We seek the share of Zr replaced by Sn at which the band gap of Zr3GeO8 (I-42m) reaches 2.175 eV within 0.100 eV, using calculations with PBE in GPAW. All crystal structures were relaxed beforehand with PBEsol. Calculations are available only at 0, 33.3, 66.7 and 100 %.

A first run at 33.3 % gives 2.496 eV.

The value is too high. Since a single run gives no direction, a second run follows at 0 %, giving 3.991 eV.

Since the last step went the wrong way, 66.7 %, on the other side, comes next and gives 2.146 eV.

The result matches the target of 2.175 eV within tolerance, and no further runs are needed.